I want the strain along [110] under uniaxial stress at which the uniaxial stress of Zn2GaAgSe4 (I-42m) reaches -1.66 GPa, within 0.20 GPa. I calculate it with HSE06 in the unnamed plane-wave code. Only -2.4, -1.2, +1.2 and +2.4 % can be computed, so I stay with those.

Starting point +1.2 %. Result: 0.79 GPa.

So far the result is too high. I know that more stretching needs more tensile stress. That points to -2.4 %, and there I got -1.66 GPa.

That meets the target of -1.66 GPa, and I end the search.